Target: a density of 8.27 g/cm³ for PtWSe2S2 (C2/m), with a tolerance of 0.02 g/cm³. We vary the pressure and calculate each case with rVV10 in the unnamed code. Only 0, 1, 2 and 3 GPa are possible settings for a run here.

Starting from 2 GPa, we obtain 8.14 g/cm³. The value so far is too low. Since pressure raises the density, the next setting to try is 3 GPa, and it gives 8.28 g/cm³.

That is inside the tolerance. No further runs are needed. An interpolation between the runs puts the exact target, 8.27 g/cm³, near 2.93 GPa.